**Searching antimony-doped crystals that contain sulfur for a specified substitution energy**

Which of 14 antimony-doped crystals that contain sulfur has a substitution energy of 1.3 eV, within 0.1 eV, is determined by calculating the substitution energy of one candidate at a time with PET-OMat-S+D3(BJ) in UPET. The table below lists the change in volume per atom of each candidate, taken from earlier calculations.

```
candidate,crystal structure,defect,change in volume (%)
HfPtSe2S2,Pm,"Sb-doped, cell of 24 atoms",-0.8
CsMo3S3,P6_3/m,"Sb-doped, cell of 28 atoms",2.4
Mo4TeSe4S3,Cm,"Sb-doped, cell of 24 atoms",1.1
TiSnSeS3,P3m1,"Sb-doped, cell of 24 atoms",0.3
CrWSe2S2,P3m1,"Sb-doped, −2% biaxial strain in the (0001) plane, cell of 24 atoms",2.0
HfSnS4,Imma,"Sb-doped, cell of 24 atoms",7.2
WMo3TeS7,P3m1,"Sb-doped, cell of 36 atoms",1.8
Sn3Se4S2,P3m1,"Sb-doped, cell of 36 atoms",0.0
Sn4SeS7,Pm,"Sb-doped, cell of 24 atoms",0.1
GaS,P6_3/mmc,"Sb-doped, cell of 32 atoms",3.0
W2Mo2SeS7,Cm,"Sb-doped, cell of 24 atoms",1.9
ZrHfS4,P-3m1,"Sb-doped, cell of 24 atoms",1.1
WSeS,P-6m2,"Sb-doped, cell of 36 atoms",1.8
Ga4TeSe2S,P3m1,"Sb-doped, cell of 32 atoms",-0.7
```

Within antimony-doped crystals that contain sulfur, earlier results associate a larger change in volume per atom mostly with a higher substitution energy, which guides the choice.

Starting with Sb-doped CsMo3S3, the calculated substitution energy is 3.5 eV. As the result lies above the target, Sb-doped HfPtSe2S2 is chosen next for its smaller change in volume per atom of -0.8 %. It yields 1.3 eV. The calculation for Sb-doped HfPtSe2S2 yields 1.3 eV and thereby meets the target, after two runs.